The aim is to find, among 10 crystals of space group P2/m, one with a maximum zone-centre phonon frequency without LO shift of 174.2 cm⁻¹, within 7.0 cm⁻¹. Candidates are calculated one by one with PET-OMat-S+D3(BJ) in UPET 0.3.1. Each candidate's mean atomic mass is known in advance and listed below.

| candidate | mean atomic mass (u) |
|---|---|
| ScAgBr4 | 78.7 |
| ZnCdCl4 | 53.3 |
| HfPtSe4 | 114.9 |
| TaPBr8 | 85.1 |
| ZrHf2TiS8 | 62.7 |
| CaCdBr4 | 78.7 |
| Sc2PBrCl2 | 45.3 |
| NaLaMg4Sb4 | 74.6 |
| Bi2Sb2Te5Se | 137.8 |
| BiSbTeSe2 | 123.3 |

Among crystals of space group P2/m, earlier results link a higher mean atomic mass to a lower maximum zone-centre phonon frequency without LO shift in most cases. The search uses this.

1. Candidate one is ScAgBr4, at 261.5 cm⁻¹.
2. This is too high, so the next candidate has a higher mean atomic mass: HfPtSe4, at 114.9 u. It gives 224.5 cm⁻¹.
3. A higher mean atomic mass should lower the result, so Bi2Sb2Te5Se (137.8 u) follows and gives 160.3 cm⁻¹.
4. Drawing a straight line through the two latest points gives a mean atomic mass near 132.8 u, so BiSbTeSe2 (123.3 u) is next. It gives 174.9 cm⁻¹.

This is the crystal the search was looking for.